**Screening crystals of space group P3m1 for minimum direct gap**

Among 10 crystals of space group P3m1, which has a minimum direct gap of 2.24 eV, within 0.10 eV? We calculate the minimum direct gap for one candidate after another with mBJ in VASP. These calculations start from structures relaxed with LDA. For all candidates, the mean atomic mass is available beforehand:

| candidate | mean atomic mass (u) |
|---|---|
| Al5InN6 | 27.8 |
| Cd3Te2Se | 111.9 |
| ScInO3 | 41.6 |
| Cd3SeS2 | 80.1 |
| ZrHfTiO6 | 46.0 |
| Zn8SeS7 | 51.7 |
| MgZn2S3 | 41.9 |
| Hg3SeS2 | 124.1 |
| Mg3Te2Se | 67.8 |
| LuScO3 | 53.6 |

The choice is guided by a trend seen in earlier results for crystals of space group P3m1: a higher mean atomic mass mostly comes with a smaller minimum direct gap.

For Zn8SeS7, the first candidate, the calculation gives 3.30 eV. This result is too high. A crystal with a higher mean atomic mass is tried next. That is Cd3SeS2, with a mean atomic mass of 80.1 u. It gives 2.24 eV. This is the required crystal. The search took two runs.